Find the biaxial strain in the (0001) plane at which W4SeS7 (R3m) has a strain normal to the plane of -0.135 %, within 0.040 %. The runs use GFN1-xTB in tblite. The available settings are limited to -1, -0.5, +0.5 and +1 %.

The first run, at +1 %, gives -0.337 %.

So far the result is too low, and a crystal that is stretched in a plane usually gets thinner across it. This points to +0.5 %, which gives -0.162 %. This matches -0.135 % within the tolerance, which ends the search.